**Finding the biaxial strain in the (10-10) plane that gives BN (wurtzite) the phonon-limited electron mobility at 300 K in the strained plane we want**

We run Quantum ESPRESSO with PBEsol on BN (wurtzite) and change the biaxial strain in the (10-10) plane until the phonon-limited electron mobility at 300 K in the strained plane lands on 4705 cm²/(V s), within 200 cm²/(V s). For the mobility, the bands were fitted to HSE06 in VASP, and the electron–phonon couplings come from a GGA in Quantum ESPRESSO. We can only run calculations at -3.6, -2.4, -1.2 and 0 %, so those are the settings we have to work with.

Running first at 0 %, we get 2599 cm²/(V s).

Starting at an end of the range, we get a value that is too low. That leaves one direction to search in. -1.2 % comes next and gives 3507 cm²/(V s).

The linear estimate from the last two runs puts the target at about -2.8 %. So we go to -2.4 %, the nearest setting we have, which gives 4617 cm²/(V s).

That is within the tolerance, so we stop here after three runs.